## Search over biaxial strain in the (100) plane for a wanted mean nearest-neighbour distance of Na6Sn2S7 (C2/c)

The question was at which biaxial strain in the (100) plane the mean nearest-neighbour distance of Na6Sn2S7 (C2/c) reaches 2.5830 Å, within 0.0007 Å. It was answered by calculations with PBE in Quantum ESPRESSO. No runs can be made at settings other than -2.25, -1.5, -0.75 and 0 %.

At 0 %, the first run gave 2.5932 Å. So far the value is too high. The next setting, −1.5 %, was picked on the side indicated by the fact that stretching a crystal usually moves its atoms apart, and it gave 2.5833 Å. The target of 2.5830 Å is met within the tolerance, so no further runs were needed.